Tuning the volume per atom of Ni4GeSn (P-6m2) by pressure

My aim in this section is to find the pressure at which Ni4GeSn (P-6m2) attains a volume per atom of 12.31 Å³, to within 0.02 Å³. The calculations were done with PET-OMAD-S, using UPET 0.3.1. Calculations are available only at the following settings: 0, 2.5, 5 and 7.5 GPa.

A first calculation at 0 GPa yields 12.47 Å³. The value so far is too high. Since pressure lowers the volume per atom, I move to 5 GPa, which gives 12.14 Å³. The straight line through the previous two results meets the target near 2.4 GPa. I chose 2.5 GPa as the closest setting and obtained 12.30 Å³. The search ends at 2.5 GPa with 12.30 Å³, within tolerance of the target, after three runs.

I summarise the runs of this section in the table below, keeping the order in which they were done.

```
pressure (GPa)  volume per atom (Å³)
0                              12.47
5                              12.14
2.5                            12.30
```